Task: among 10 point defects in crystals that contain iron, identify one whose change in volume per atom is -1.255 % to within 0.100 %. The change in volume per atom is obtained with LDA calculations in the unnamed plane-wave code, one crystal at a time. From earlier calculations, the distances to the site's neighbours of the candidates are as follows.

```
candidate,crystal structure,defect,mean distance to neighbours (Å)
Fe3Ni3Se8,C2/m,"Co-doped, cell of 28 atoms",2.40
MnFeNiPt,P4mm,"Ag-doped, cell of 32 atoms",2.63
FeCo2Pt,C2/m,8.33% Ni,2.55
Cr3Fe3Ir2,P-6m2,"Pt-doped, cell of 24 atoms",2.57
TiFe2,P6_3/mmc,25% V,2.70
FeNiPt2,P4/mmm,"Ga-doped, cell of 32 atoms",2.67
Fe3CoB2,Fmm2,"8.33% Mn, +1.6% biaxial strain in the (010) plane",2.44
FeCoNi2B4,Pm,"Al-doped, cell of 32 atoms",2.19
MnFe,CsCl type,25% Zn,2.39
Fe7Mo6,R-3m,16.7% V,2.76
```

Earlier results suggest that, for point defects in crystals that contain iron, a larger distance to the site's neighbours usually comes with a smaller change in volume per atom, so we choose accordingly. The first candidate is Fe3CoB2 with 8.33% Mn. Its change in volume per atom comes out at 0.170 %. Above target, so the next candidate has a larger distance to the site's neighbours. This is Ga-doped FeNiPt2, at 2.67 Å, giving 0.772 %. For Ga-doped FeNiPt2 the value moved the wrong way, so the distance to the site's neighbours is clearly not the only factor. The search carries on. Since the value exceeds the target, we choose a larger distance to the site's neighbours: Fe7Mo6 with 16.7% V (2.76 Å), which gives -1.278 %. This crystal therefore meets the requirement, which ends the search.